Dependence of the in-plane stress of Si3Ge5 (Pmm2) on biaxial strain in the (100) plane

For Si3Ge5 (Pmm2), the biaxial strain in the (100) plane is sought at which the in-plane stress equals −1.29 GPa, with a tolerance of 0.30 GPa. The values are obtained from calculations with r2SCAN in VASP. For this purpose, computations are limited to the values -1.5, -0.75, +0.75 and +1.5 %.

The search begins at −1.5 %, where the result is −3.00 GPa.

It is known that more stretching needs more tensile stress. As the value at this stage is too low, the search proceeds to +0.75 %, which gives 1.45 GPa.

The last two runs, joined by a straight line, indicate the target at roughly −0.64 %. The closest setting that can be used is −0.75 %, where the result is −1.44 GPa.

This value lies within the tolerance, and the search concludes.

All of the runs are collected below, in the sequence in which they were made.

| strain (%) | in-plane stress (GPa) |
|---|---|
| −1.5 | −3.00 |
| 0.75 | 1.45 |
| −0.75 | −1.44 |